Matching a maximum zone-centre phonon frequency without LO shift within crystals that contain gallium

Among 9 crystals that contain gallium, one with a maximum zone-centre phonon frequency without LO shift of 325 cm⁻¹ (tolerance 20 cm⁻¹) is wanted. Candidates are calculated singly with MACE-MPA-0 in MACE. Earlier calculations give the following values of bulk modulus for the candidates.

```
candidate,structure,bulk modulus (GPa)
Al4Ga2As5P,Cm,79.96
ScGaInAs3,I4mm,55.73
Al7GaNi4,R3m,106.22
Ga3CuP2Se2,P-4m2,67.87
LiGaSe2,Ibam,17.01
Zn2Ga3InO8,R-3m,158.79
Ga3InSb4,Cm,46.56
Al3GaCu4O8,P-3m1,159.00
GaAs,zinc blende,64.63
```

For crystals that contain gallium, earlier results link a higher bulk modulus to a higher maximum zone-centre phonon frequency without LO shift in most cases. This trend guides which candidate is tried next.

The first candidate is Al4Ga2As5P, with a maximum zone-centre phonon frequency without LO shift of 390 cm⁻¹. Above the target, so the search turns to a lower bulk modulus. GaAs, at 64.63 GPa, yields 247 cm⁻¹. From a linear estimate, the target lies at a bulk modulus of about 72.99 GPa. Among the candidates left, Ga3CuP2Se2 is closest with 67.87 GPa, giving 338 cm⁻¹. With this result, the sought crystal is found and the search is complete.